At which biaxial strain in the (0001) plane does the in-plane stress of Zr2Hf2WC5 (R-3m) come to 5.5 GPa, to within 0.5 GPa? Calculations with PBEsol in VASP are used to answer this. Calculations are available only at the following settings: -1, -0.5, +0.5 and +1 %.

The search begins at −1 %, where the result is −5.6 GPa. So far the result is too low. It is known that more stretching needs more tensile stress. The search therefore moves to +0.5 %, which yields 2.7 GPa. From the last two runs, a linear estimate puts the target at about +1.01 %. Of the settings available, +1 % lies closest, and there the result is 5.2 GPa. The result is within the tolerance, so no further run is needed. In total, three runs were made.